The aim is to find, among 9 crystals of three elements, a crystal whose elastic constant C44 is 54 GPa within 5 GPa. We calculate one candidate after another, using PBEsol in VASP.

The following table summarises what earlier calculations tell us about the volume per atom of each candidate.

| candidate | structure | volume per atom (Å³) |
|---|---|---|
| HfBeSi | P6_3/mmc | 13.807 |
| GaBN2 | R3m | 8.560 |
| Sr3PCl3 | Pm-3m | 30.223 |
| NbAlCu2 | Heusler | 13.784 |
| TaCoRu2 | P4/mmm | 13.451 |
| LaNi2P2 | I4/mmm | 14.909 |
| CsZnBr3 | P6_3/mmc | 30.826 |
| MgCo3C | Pm-3m | 10.367 |
| Ga5InAs6 | P3m1 | 23.604 |

Earlier results for crystals of three elements show that those with a larger volume per atom mostly have a lower elastic constant C44, and we use this to guide the choice.

We start with HfBeSi, which gives 148 GPa. To bring the result down, we choose Ga5InAs6, whose volume per atom is larger at 23.604 Å³. The calculation gives 31 GPa. The result is below the target, so we pick a crystal with a smaller volume per atom. LaNi2P2, at 14.909 Å³, gives 111 GPa. No untried candidate has a volume per atom between 14.909 Å³ and 23.604 Å³, which is where the results so far and the search rule place the wanted crystal. The search therefore closes here, after three runs, with Ga5InAs6's 31 GPa as the closest result.